### The minimum direct gap of CaCN2 (R-3m) as a function of pressure

The question is which pressure gives CaCN2 (R-3m) a minimum direct gap of 6.98 eV, within 0.04 eV. Runs at several settings with GLLB-SC in GPAW 26.7.0 answer it. Structural relaxation was done beforehand, with r2SCAN. For reference, the available settings are 0, 5, 10 and 20 GPa, and no others.

At 0 GPa, the first calculation yields 7.36 eV. A value above the target at the outermost setting leaves settings on one side only. The next, 5 GPa, yields 7.06 eV. The target is still ahead in the same direction. A run at 20 GPa gives 6.45 eV. Since the runs at 5 GPa and 20 GPa bracket the target, we try 10 GPa, which lies between them. The result is 6.84 eV. The search ends without a match. The target of 6.98 eV lies between the results for 5 GPa and 10 GPa, two neighbouring settings, but neither is within the tolerance. The closest is 5 GPa, with 7.06 eV. A straight line between the two results reaches the target at about 6.8 GPa.